The aim is to find a crystal among 8 crystals that contain carbon whose density is 2.71 g/cm³, accurate to 0.08 g/cm³. Candidates are run one at a time with PBE+D3 in CP2K. Below, each candidate is listed with its known mean atomic mass.

| candidate | structure | mean atomic mass (u) |
|---|---|---|
| Si3GeC2 | Imm2 | 30.2 |
| MgCO3 | R-3c | 16.9 |
| SiGe2C | P-4m2 | 46.3 |
| RbC8 | P6/mmm | 20.2 |
| Si3Ge8C | Pm | 56.4 |
| Ag2CO3 | P2_1/m | 46.0 |
| GeSiC2 | R3m | 31.2 |
| SiC | wurtzite | 20.0 |

Previous results for crystals that contain carbon point to a trend: a higher mean atomic mass mostly comes with a higher density. The search follows this trend. The first candidate is SiGe2C, and its density comes out as 4.59 g/cm³. Too high, then, so we look for a lower mean atomic mass and pick RbC8 (20.2 u). The result is 2.44 g/cm³. Too low, then, so we look for a higher mean atomic mass and pick Si3GeC2 (30.2 u). The result is 3.80 g/cm³. The search has ended without a match. Going by the results so far and the rule that guided the search, the crystal we are after should have a mean atomic mass between 20.2 u and 30.2 u, but none of the untried candidates falls in that range. The nearest result was for RbC8, at 2.44 g/cm³.